Finding the biaxial strain in the (001) plane at which AlGa6InN8 (P-42m) reached a chosen strain normal to the plane

This search looked for the biaxial strain in the (001) plane that gave AlGa6InN8 (P-42m) a strain normal to the plane of 0.53 %, within 0.10 %. The strain normal to the plane was calculated with PET-OMAD-S, using UPET. For this question, the available settings were -1, -0.5, +0.5 and +1 %, and each run used one of these values.

A first run was made at +1 %. It gave -1.18 %. At this point the value was too low. From physics, a crystal that is stretched in a plane usually gets thinner across it. Following this, +0.5 % was run next and gave -0.59 %. A linear estimate from the last two runs put the target at about -0.45 %. The closest setting available was -0.5 %, and the run there gave 0.54 %. As this was close enough to 0.53 %, the search was finished.